## Matching a desired defect formation energy across oxygen vacancies

To find which of 11 oxygen vacancies reaches a defect formation energy of 4.22 eV within 0.20 eV, the candidates are calculated one after another with VASP 6.6.1 at the PBE level.

As a starting point, the maximum shift of a host atom of every candidate is available from earlier calculations, and these values are given in the following table.

```
candidate  crystal structure                                                                                defect  max. shift of a host atom (Å)
Sr2TiSnO6               C2/m                                             O vacancy (5-fold site), cell of 29 atoms                           0.40
SiGeSn2O8                I-4                                            O vacancy (next to 1 Ge), cell of 23 atoms                           0.31
V2O5                    Pnma                                             O vacancy (site 1 of 4), cell of 27 atoms                           1.34
SrTiO3                  P4mm                                             O vacancy (4-fold site), cell of 39 atoms                           0.20
Ba2ScTaO6               Amm2                                            O vacancy (next to 1 Ta), cell of 29 atoms                           0.14
Ga3InO6                   Cm                                             O vacancy (site 2 of 6), cell of 29 atoms                           0.24
Mg2ZnO3                P-3m1  O vacancy (next to 6 Mg), +1.2% biaxial strain in the (0001) plane, cell of 23 atoms                           0.01
Cd3SiO5               P4/nmm                                             O vacancy (1-fold site), cell of 35 atoms                           0.49
LaTaO4                P2_1/c                                             O vacancy (site 3 of 4), cell of 23 atoms                           0.17
Ba2ZrHfO6             P4/mmm                                   O vacancy (next to 1 Hf and 1 Zr), cell of 29 atoms                           0.03
MgZn5O6                   R3                                             O vacancy (site 1 of 4), cell of 23 atoms                           0.27
```

Among oxygen vacancies, earlier results indicate that a larger maximum shift of a host atom mostly goes together with a lower defect formation energy, which served as a guide in selecting the next candidate.

1. Calculated first, the O vacancy in Cd3SiO5 has a defect formation energy of 2.41 eV.
2. Since the target is undershot, the next candidate is the O vacancy in Ba2ScTaO6, whose maximum shift of a host atom is smaller at 0.14 Å, and it returns 6.03 eV.
3. The linear estimate points to a maximum shift of a host atom of about 0.32 Å, and among the crystals still available the O vacancy in SiGeSn2O8, at 0.31 Å, lies closest. It gives 3.15 eV.
4. On a linear estimate from the two latest results, the target corresponds to a maximum shift of a host atom of roughly 0.25 Å, so the O vacancy in Ga3InO6 (0.24 Å), the closest of those left, is calculated next and yields 4.04 eV.

As this result meets the target within the tolerance, this crystal is the one being looked for, and the search was complete after four runs.